We searched for the biaxial strain in the (0001) plane that brings the volume per atom of LiAlO2 (R-3m) to 8.274 Å³ within 0.030 Å³, using PBEsol in the unnamed plane-wave code. Runs are available only at -2.4, -1.2, 0, +1.2 and +2.4 %.

A first calculation at 0 % yields 8.042 Å³. The current value is too low. Stretching a crystal usually gives it more volume, so +2.4 % is the next choice, and it gives 8.384 Å³. A linear estimate from the last two runs puts the target at about +1.6 %, so we run the closest setting, +1.2 %, and get 8.213 Å³. No setting meets the target. +1.2 % and +2.4 % are neighbouring settings whose results bracket 8.274 Å³, but neither is within tolerance. The closest is +1.2 %, with 8.213 Å³, and a straight line between the two reaches the target at about +1.6 %.